At which share of N replaced by C does the density of states near the Fermi level of TiNbN2 (Pmm2) reach 0.67 states/eV per atom, within 0.01 states/eV per atom? PBE calculations in VASP answer this. The entries for this crystal cover 0, 6.25, 12.5 and 25 % and no other settings.

Starting at 6.25 %, the run gives 0.60 states/eV per atom.

Too low so far. A second run at 0 % fixes the direction and gives 0.57 states/eV per atom.

The last two results, joined by a straight line, point to about 20.8 %. At 25 %, the nearest setting, the result is 0.67 states/eV per atom.

This satisfies the tolerance. No more settings are tried.